# Searching among films with (110) faces that contain nitrogen for a wanted minimum direct gap

The goal is to find which of 9 films with (110) faces that contain nitrogen has a minimum direct gap of 3.247 eV, within 0.100 eV. The minimum direct gap is calculated with r2SCAN in VASP, one candidate at a time.

Earlier calculations provide the mean nearest-neighbour distance of all candidates. These values are listed below.

```
candidate     crystal structure    film  mean nearest-neighbour distance (Å)
Al2InN3(110)             Cmc2_1  14.7 Å                               1.9076
NaNO2(110)                 Imm2   6.1 Å                               1.5389
NbN(110)                 I4_1md   6.1 Å                               2.1290
YN(110)               rock salt   6.9 Å                               2.2323
CuPN2(110)                I-42d   9.3 Å                               1.7139
Ca2AuN(110)                Cmcm   6.8 Å                               2.4120
Si2N2O(110)              Cmc2_1  18.9 Å                               1.6550
BN(110)             zinc blende   6.4 Å                               1.5078
ScN(110)            zinc blende   5.1 Å                               2.0429
```

We use a trend to guide the search. For films with (110) faces that contain nitrogen, earlier results link a larger mean nearest-neighbour distance to a smaller minimum direct gap in most cases.

The first crystal to be calculated is NaNO2(110). It gives 3.116 eV. The last result is below the target. So I looked for a smaller mean nearest-neighbour distance. BN(110) has a mean nearest-neighbour distance of 1.5078 Å and gives 3.195 eV. The target is met by BN(110), with 3.195 eV. It took two runs to get there.